We looked for a crystal among 10 crystals of space group Pmm2 that contain silicon whose formation energy is −0.50 eV/atom, within 0.01 eV/atom, calculating one candidate at a time using PET-OMat-S in UPET.

The mean nearest-neighbour distance of each candidate is known from earlier calculations and listed below.

```
candidate	mean nearest-neighbour distance (Å)
Pd2PtRuSi8	2.459
ZrHf3Si2Ge2	2.729
TiMoSi2	2.616
ZrHf2TaSi4	2.676
Zr3Ti4NbSi8	2.636
Co7IrSi4	2.328
ZrHfSi2	2.623
LaPt2SiGe	2.646
Co5Ni3Si2Ge2	2.333
HfSi3Ge3C	2.197
```

For crystals of space group Pmm2 that contain silicon, previous calculations suggest a simple rule: where the mean nearest-neighbour distance is larger, the formation energy is mostly lower. The next candidate is picked accordingly.

First in line is HfSi3Ge3C. Its formation energy is 0.11 eV/atom. Too high, so we looked for a larger mean nearest-neighbour distance. The choice is TiMoSi2, whose mean nearest-neighbour distance is 2.616 Å, and the result is −0.39 eV/atom. A linear estimate from the last two results points to a mean nearest-neighbour distance near 2.708 Å. The closest remaining candidate is ZrHf3Si2Ge2, at 2.729 Å, which yields −0.49 eV/atom. This crystal meets the target of −0.50 eV/atom and is the one we wanted. The search took three runs.